The task is to find which of 10 crystals that contain aluminium has a band gap of 1.72 eV, within 0.10 eV. The band gap is calculated for one candidate at a time, with WC in Quantum ESPRESSO 7.5. Atomic positions and cells were relaxed beforehand with PBEsol.

For every candidate, the mean atomic mass is already known. It is given in the table below.

```
candidate,structure,mean atomic mass (u)
AlCuSe2,I-42d,62.1
AlGa2As2P,I-4m2,57.9
Al3Rh,Cu3Au type,46.0
LuAlGa2O6,R3,43.7
Sr2AlCdHg4,R-3m,139.6
AlCuS2,I-42d,38.7
ScAl2InO6,R3,31.0
Ti3Al2MoN2,P3m1,40.2
AlGaAsP,Pmm2,50.7
AlCuTe2,I-42d,86.4
```

Among crystals that contain aluminium, a higher mean atomic mass mostly goes with a smaller band gap. The search uses this to pick candidates.

The search starts with Ti3Al2MoN2. The result is 0.00 eV. The result is too low. So the search turns to a lower mean atomic mass. The choice is ScAl2InO6, at 31.0 u. Its result is 3.69 eV. A straight line through the last two results puts the target at a mean atomic mass of about 35.9 u. Among the remaining candidates, AlCuS2 comes nearest, at 38.7 u. It gives 1.67 eV. The tolerance is met. The search ends after three runs.